Screening crystals that contain zirconium by Fermi velocity

Among 10 crystals that contain zirconium, which one reaches a Fermi velocity of 5.02 ×10⁵ m/s, within 0.30 ×10⁵ m/s? Calculations with MS0 in VASP 6.6.1 go through them one at a time.

The table below shows each candidate's volume per atom, as found in earlier calculations.

```
candidate    structure  volume per atom (Å³)
BaZrPI             R3m                 29.58
ZrO          rock salt                 12.01
ZrPbPI             R3m                 30.34
LaZrN2            R-3m                 14.52
SrZrPI             R3m                 27.79
YZrN2             R-3m                 13.14
LuZrN2            R-3m                 12.55
ZrS        zinc blende                 23.69
ZrS          NiAs type                 17.68
CaZrPI             R3m                 25.87
```

Among crystals that contain zirconium, a larger volume per atom has mostly gone with a lower Fermi velocity in earlier results. That is used here to pick candidates.

First up is SrZrPI, which gives 1.61 ×10⁵ m/s. Since the value falls short, we turn to ZrS (NiAs type), with a smaller volume per atom of 17.68 Å³. The result is 4.16 ×10⁵ m/s. By a straight line through the two latest points, the target corresponds to a volume per atom of about 14.27 Å³. We pick LaZrN2, at 14.52 Å³, and get 7.55 ×10⁵ m/s. The search ends without a match. Based on the results so far and the rule guiding the search, the wanted crystal should have a volume per atom between 14.52 Å³ and 17.68 Å³, but none of the untried candidates falls in that range. The closest result was ZrS (NiAs type)'s, at 4.16 ×10⁵ m/s. This took three runs in total.